We now ask at which strain along [1-100] under uniaxial stress the uniaxial stress of ScGe2SbTe5 (P3m1) reaches 0.5 GPa, to within 0.1 GPa, and we answer this with calculations using rev-vdW-DF2 in VASP. The only settings at which we can run the calculation are -1.6, -0.8, +0.8 and +1.6 %.

The first run, at -0.8 %, gives -0.5 GPa. To correct a value that is too low, we use the fact that more stretching needs more tensile stress. It points to +0.8 % as the next setting, for which we find 0.5 GPa. That falls within the tolerance, so no further runs are needed, and the search is complete after two runs.